To find a crystal among 11 crystals of space group P6_3/mmc whose mean nearest-neighbour distance equals 2.53 Å within 0.03 Å, we calculated the mean nearest-neighbour distance candidate by candidate using PBEsol in VASP. For all candidates, the mean atomic mass is available in advance and is summarized below.

| candidate | mean atomic mass (u) |
|---|---|
| ZrNi2Sb | 82.6 |
| LiMgSn | 50.0 |
| NbSnS2 | 68.9 |
| ScAl3C3 | 23.1 |
| NaGaO2 | 31.2 |
| LiTaSe2 | 86.5 |
| AlInSe3 | 75.7 |
| LaSiGe | 79.9 |
| LiCuF2 | 27.1 |
| CsHfBr3 | 110.2 |
| CdNi2Si | 64.5 |

Earlier results for crystals of space group P6_3/mmc show that those with a higher mean atomic mass mostly also have a larger mean nearest-neighbour distance, and this trend guided the choice among the candidates.

For the first candidate, ZrNi2Sb, we obtain a mean nearest-neighbour distance of 2.58 Å. The value exceeds the target, and we therefore selected LaSiGe, whose mean atomic mass of 79.9 u is lower. Its calculation gives 2.72 Å. Unexpectedly in light of the rule of thumb, LaSiGe brings the value further from the target, implying that more than the mean atomic mass is involved. We then continued the search. As the value lies above the target, the search continued with CdNi2Si, which has a lower mean atomic mass of 64.5 u and gives 2.41 Å. Going by a linear estimate through the last two results, the target lies at a mean atomic mass near 70.5 u. Among the remaining crystals, NbSnS2 is closest with 68.9 u, and it gives 2.54 Å. This candidate is accordingly the crystal in question, which brought the search to an end.